Choosing a crystal with a set band gap from a group of crystals that contain zinc

The task was to find which of 10 crystals that contain zinc had a band gap of 2.656 eV, within 0.100 eV. The band gap was calculated with LDA in CP2K for one candidate at a time. For the geometry, structures that had previously been relaxed with PBEsol were used. The known mean atomic mass of the candidates is listed in the next table.

| candidate | structure | mean atomic mass (u) |
|---|---|---|
| Rb2CaZnF6 | P4/mmm | 39.04 |
| Mg2ZnO3 | Immm | 27.00 |
| ZnCd3SeS3 | Imm2 | 72.22 |
| ZnO | rock salt | 40.69 |
| ZnPbB4 | Pmmm | 52.64 |
| Mn2ZnS3 | Immm | 45.24 |
| MgZnSiO4 | Imma | 25.97 |
| Zn3Ni3Ge2 | Pm | 64.68 |
| ZnCdSn2O6 | R3 | 51.12 |
| MgZn4CdO6 | P3m1 | 41.19 |

Earlier results showed a trend for crystals that contain zinc: those with a higher mean atomic mass mostly had a smaller band gap. This guided which candidate was tried.

The first calculation was for ZnPbB4, and the result was 0.000 eV. Since the result was below the target, I moved to a lower mean atomic mass and took Mg2ZnO3 (27.00 u). This gave 2.673 eV. This was the crystal that was being looked for, so the search ended.